Choosing the strain along [001] under uniaxial stress for a set volume per atom in TiSiO4 (Cmmm)

The task is to find the strain along [001] under uniaxial stress at which TiSiO4 (Cmmm) has a volume per atom of 9.41 Å³, within 0.01 Å³. The calculations use rigid-ion Morse in LAMMPS. Runs are possible only at -1, 0, +1 and +2 %.

The search starts at 0 %. The result is 9.37 Å³. So far the value is too low. It is known that stretching a crystal usually gives it more volume. This points to +1 % as the next setting. The result is 9.40 Å³. This lies within the tolerance. The search ends after two runs.